A worked example: screening crystals with the fluorite structure by bulk modulus

Which of these 10 crystals with the fluorite structure has a bulk modulus of 285.37 GPa, to within 10.00 GPa? To find out, we calculate the bulk modulus for one candidate at a time, using LDA in VASP.

Before we begin, it helps to look at the formation energy of each candidate. The values come from earlier calculations and are shown below.

| candidate | formation energy (eV/atom) |
|---|---|
| RhSn2 | −0.462 |
| SrCl2 | −2.732 |
| CaCl2 | −2.612 |
| ZrO2 | −3.866 |
| HfO2 | −3.963 |
| BaCl2 | −2.807 |
| CeO2 | −3.838 |
| CoSi2 | −0.617 |
| TiO2 | −3.244 |
| PdSn2 | −0.447 |

Earlier results for crystals with the fluorite structure show that those with a higher formation energy mostly have a lower bulk modulus. We can use this to guide our choice among the candidates. We begin the search with CaCl2. The result is 50.14 GPa. Since the value is too low, a crystal with a lower formation energy is chosen next. This is HfO2, with −3.963 eV/atom, and it gives 290.14 GPa. The calculation for HfO2 gives 290.14 GPa, which is close enough to 285.37 GPa. We are done after two runs.